Question: which strain along [0001] under uniaxial stress gives Zn2SeS (P3m1) a band gap of 1.51 eV, to within 0.01 eV? Runs with Quantum ESPRESSO 7.5 at the PBE level settle it. We can run at -2.25, -1.5, -0.75 and 0 % and at no other setting.

At 0 %, the starting value is 1.39 eV. With the first run at an extreme setting and its value too low, the search can only continue to one side. -1.5 % gives 1.47 eV. A linear estimate from the last two runs puts the target at about -2.25 %, so we run the closest setting, -2.25 %, and get 1.51 eV. The target, 1.51 eV, is met within tolerance, and the search ends.